The question here is which strain along [100] under uniaxial stress gives BaCaTi2O6 (Imm2) a volume per atom of 12.486 Å³, within 0.020 Å³. We calculate the volume per atom with PBE, using Quantum ESPRESSO 7.5. For this question, the available settings are -3, -2, -1 and 0 %, and we cannot compute any values in between.

The first run, at 0 %, gives 12.726 Å³. So far the result is too high. We know that stretching a crystal usually gives it more volume. This points to -1 %, which yields 12.629 Å³. The direction is right but the step is too small. At -2 %, further along, the result is 12.538 Å³. We fit a straight line to the last two runs and find the target at roughly -2.6 %. Running at -3 %, the nearest available setting, gives 12.456 Å³. The search ends here without a setting that works. Between -3 % and -2 % the result crosses 12.486 Å³, but both values fall outside the tolerance. Of the two, -3 % comes closest with 12.456 Å³. A straight line between them hits the target at roughly -2.6 %.